From a set of 8 crystals that contain hafnium, a crystal with a density of states near the Fermi level of 0.143 states/eV per atom, within 0.005 states/eV per atom, is to be found by successive rev-vdW-DF2 calculations with CP2K. Structural relaxation was performed separately, using r2SCAN+rVV10, before the properties were computed.

The following table gives the mean atomic mass of each candidate, which is known in advance.

| candidate | mean atomic mass (u) |
|---|---|
| HfTiTe2Se2 | 106.58 |
| HfWTe2Se2 | 129.25 |
| HfSnTe2Se2 | 118.39 |
| HfMoTe2Se2 | 114.60 |
| HfPtTe2Se2 | 131.12 |
| HfWSe4 | 113.04 |
| HfSi2C3 | 45.12 |
| HfWSe2S2 | 97.40 |

Among crystals that contain hafnium, a lower density of states near the Fermi level has mostly been found together with a higher mean atomic mass in earlier work. The selection is guided accordingly.

HfWSe2S2 is calculated first and gives 0.283 states/eV per atom. As the result is too high, HfPtTe2Se2 is calculated next, its mean atomic mass of 131.12 u being higher. It yields 0.145 states/eV per atom. A value of 0.145 states/eV per atom is obtained for HfPtTe2Se2, which meets the target of 0.143 states/eV per atom, and the search is concluded after two runs.